The question considered here is at which share of S replaced by Se the transverse speed of sound of CaS (rock salt) reaches 3.580 km/s, to within 0.050 km/s. It is answered by calculations with PET-OMAD-S in UPET 0.3.1. It should be understood that results can be obtained solely at 0, 25, 50, 75 and 100 %.

At 50 %, the starting point, the result is 3.293 km/s.
This is too low. Since a single run does not show in which direction to proceed, a second run is made at 100 %. It gives 2.874 km/s.
A straight line through the last two runs reaches the target at about 16 %. The nearest available setting is 25 %, which gives 3.572 km/s.
It agrees with the target of 3.580 km/s within the tolerance, which concludes the search.